The question here is which strain along a shortest lattice vector under uniaxial stress gives BiSbTeSe2 (single layer) a minimum direct gap of 0.972 eV, within 0.010 eV. It is answered by a series of WC calculations in FLEUR MaX-R8.1. The crystal structures were relaxed beforehand with a different method, PBEsol. Calculations are available only at the settings 0, +1, +2 and +4 %.

Starting at 0 %, the calculation produces 1.194 eV. First run: extreme setting, value too high. Only the settings on one side remain, so +2 % comes next. Result: 1.100 eV.

A linear estimate from the last two results places the target near +4.7 %. The closest setting that can be used is +4 %, and it yields 0.971 eV. That result is within the tolerance, and the search is complete after three runs.